**Candidates among crystals of space group R3c for a specified formation energy**

Question: which of 10 crystals of space group R3c reaches a formation energy of -1.79 eV/atom, within 0.08 eV/atom? I compute candidates one by one using PBEsol in Quantum ESPRESSO 7.5.

For each candidate, the mean nearest-neighbour distance is already known from earlier calculations:

```
candidate  mean nearest-neighbour distance (Å)
VFeO3                                     1.90
GaInS3                                    2.42
NaTaSe3                                   2.53
TiMnO3                                    1.91
GaInO3                                    1.98
LiVF3                                     1.94
NaNbSe3                                   2.52
ZnSnO3                                    2.01
LiNbO3                                    1.92
CoAsO3                                    1.91
```

For crystals of space group R3c, earlier results show mean nearest-neighbour distance and formation energy mostly rising together: a larger mean nearest-neighbour distance usually means a higher formation energy. I pick candidates accordingly.

Starting with NaTaSe3, I obtain -0.70 eV/atom. Too high. I pick ZnSnO3, with a smaller mean nearest-neighbour distance of 2.01 Å, and get -1.61 eV/atom. The result is above the target. Next is LiVF3, whose mean nearest-neighbour distance is smaller at 1.94 Å. It gives -2.60 eV/atom. From a straight line through the two latest results, the target lies near a mean nearest-neighbour distance of 2.00 Å. GaInO3, with 1.98 Å, is closest and gives -1.78 eV/atom. This crystal fits the requirement. Search complete.